For KAsO3 (Fd-3m), the pressure is sought at which the band gap equals 0.266 eV, within 0.030 eV. Calculations with PBE, carried out in Quantum ESPRESSO, provide the answer. It should be understood that results can be obtained solely at 0, 8, 12 and 16 GPa.

The search begins at 0 GPa, where the value obtained is 0.000 eV. The search began at a setting at the edge of the range, where the value proved too low. This leaves settings on a single side, of which 12 GPa comes next. Its result is 0.477 eV.

Drawing a straight line through the two most recent results, one expects the target at roughly 6.7 GPa. At 8 GPa, the nearest setting to this, the value is 0.254 eV. The run at 8 GPa, giving 0.254 eV, satisfies the target of 0.266 eV. In all, three runs were made.